For 15 crystals that contain sulfur, the density is computed candidate by candidate with r2SCAN+D3(BJ) in the unnamed plane-wave code until one reaches 4.1 g/cm³ within 0.2 g/cm³.

The mean atomic mass of each candidate is known beforehand and listed below.

| candidate | structure | mean atomic mass (u) |
|---|---|---|
| ZrSi3S8 | P2/m | 36.00 |
| Ti4Te5S3 | Cm | 77.14 |
| Zr4Te5S3 | Cm | 91.59 |
| H2C5S2BrN2 | P2_1/c | 19.51 |
| Ti2Sn2SeS7 | P3m1 | 53.05 |
| SnS2 | CdI2 type | 60.94 |
| Zn6Se5S | P31m | 68.27 |
| SiS2 | CdI2 type | 30.74 |
| TaWS4 | R3m | 82.17 |
| H2C6S2I2O | P-1 | 31.38 |
| HfS2 | CdI2 type | 80.87 |
| BaTiS3 | P4mm | 56.28 |
| H2C4SN | P2_1/c | 12.02 |
| H3C4S2NO | P-1 | 13.20 |
| TaS2 | R3m | 81.69 |

Earlier results for crystals that contain sulfur show that a higher mean atomic mass mostly accompanies a higher density. This trend guides the choice of candidates.

The first candidate, Ti4Te5S3, gives a density of 5.2 g/cm³. This is above the target, so the next candidate has a lower mean atomic mass: SnS2, with a mean atomic mass of 60.94 u. It gives 4.4 g/cm³. From a linear fit to the last two results, the target corresponds to a mean atomic mass near 54.86 u. BaTiS3, at 56.28 u, is calculated next: 4.2 g/cm³. This crystal meets the criterion. The search ends after three runs.